GaInCu2S4 (I-42m): finding the right pressure for a target volume per atom

This search looks for the pressure that brings the volume per atom of GaInCu2S4 (I-42m) to 20.3 Å³ (tolerance 0.1 Å³). Calculations use HSE06 in VASP. The available settings are limited to 0, 1.5, 3, 4.5 and 6 GPa, and the answer must be sought among these.

At 3 GPa the first run comes out at 19.4 Å³.

With the value too low and knowing that pressure lowers the volume per atom, we step over to 0 GPa. That run gives 20.3 Å³. Close enough to 20.3 Å³, so we're done.